We looked for the pressure at which WC (WC type) has a volume per atom of 10.39 Å³, to within 0.01 Å³, using PET-OMat-S in UPET. Calculations could be set up at 0, 2.5, 5 and 7.5 GPa and at no other settings.

The search began at 0 GPa. The result was 10.57 Å³. Because pressure lowers the volume per atom and the last result was too high, the next setting followed directly: 5 GPa. Its run gave 10.44 Å³.

From a linear estimate through the last two runs, the target lay at about 6.9 GPa. We ran the nearest available setting, 7.5 GPa, and got 10.37 Å³. The search ended without a match. The target of 10.39 Å³ lay between the results for 5 GPa and 7.5 GPa, which are adjacent settings, yet both missed the tolerance. 7.5 GPa came closest at 10.37 Å³. Linear interpolation put the target at about 6.8 GPa.

The runs described above are collected in the following table, in the order they were made.

| pressure (GPa) | volume per atom (Å³) |
|---|---|
| 0 | 10.57 |
| 5 | 10.44 |
| 7.5 | 10.37 |